This section asks one question. What strain along [001] under uniaxial stress gives GaMo3 (Pm-3n) a uniaxial stress of 2.64 GPa, within 0.60 GPa? Runs with PBE in VASP settle it. Only the settings -1.5, -0.75, +0.75 and +1.5 % are available for runs.

The search begins at +1.5 %, with a result of 5.20 GPa.

A value that is too high calls for a change of setting. Since more stretching needs more tensile stress, the change went toward +0.75 %. This gave 2.68 GPa.

This matches the target within the tolerance, so the search ends after two runs.